We seek, among 14 crystals that contain germanium, a crystal whose effective electron mass equals 1.40 mₑ to within 0.05 mₑ, calculating the effective electron mass of each candidate in turn with VASP 6.6.1 using PBEsol.

The band gap of each candidate is known from earlier calculations and is listed in the following table.

| candidate | structure | band gap (eV) |
|---|---|---|
| Si3Ge3N8 | Imm2 | 2.1 |
| Ag6WGeS8 | Pm | 0.7 |
| ZrHf2GeO8 | P-42m | 3.9 |
| Ti3GeO8 | P312 | 3.5 |
| HfSi3Ge2N8 | Cc | 3.0 |
| SiGe2Sn3N8 | C2 | 0.8 |
| ZrSiGe4N8 | R3m | 1.8 |
| Hg2Ge2N3Cl3 | R3 | 0.3 |
| Sr2SiGeO6 | Fm-3m | 1.3 |
| ZnBeGe2N4 | I-4 | 2.4 |
| CsKGe2Cl6 | P4/mmm | 0.5 |
| HfSiGe2O8 | P2/m | 1.8 |
| Ba2MgGe2O7 | P-42_1m | 3.6 |
| Si2GeSn3N8 | Cm | 1.1 |

The choice of candidates was guided by earlier results for crystals that contain germanium, in which a larger band gap is mostly accompanied by a larger effective electron mass.

The search starts with Ag6WGeS8, for which the calculation gives 0.85 mₑ. Because the last value is too low, Si3Ge3N8 is chosen next for its larger band gap of 2.1 eV, yielding 0.37 mₑ. That Si3Ge3N8 moves the result away from the target shows the limits of the rule of thumb, since the band gap is not all that counts. Since the target is undershot, the next candidate is ZrHf2GeO8, whose band gap is larger at 3.9 eV, and it returns 1.43 mₑ. As this result meets the target within the tolerance, this crystal is the one being looked for, and the search was complete after three runs.